Zn3HgTe4 (Amm2): which strain along [010] under uniaxial stress gave the mean nearest-neighbour distance we were after

We used UPET with PET-MAD-S 1.6 to work out which strain along [010] under uniaxial stress gave Zn3HgTe4 (Amm2) a mean nearest-neighbour distance of 2.655 Å, allowing 0.001 Å either way. Only the settings -3, -2, -1 and 0 % are admissible for the calculations.

At 0 %, the starting point, the calculation gave 2.669 Å. Since stretching a crystal usually moves its atoms apart, and our value was too high, we went to -1 % next. It came out at 2.664 Å. Joining the last two results with a straight line pointed to about -2.8 % for the target. The run at -3 %, the nearest available setting, gave 2.655 Å. This was close enough to 2.655 Å, so no further runs were needed.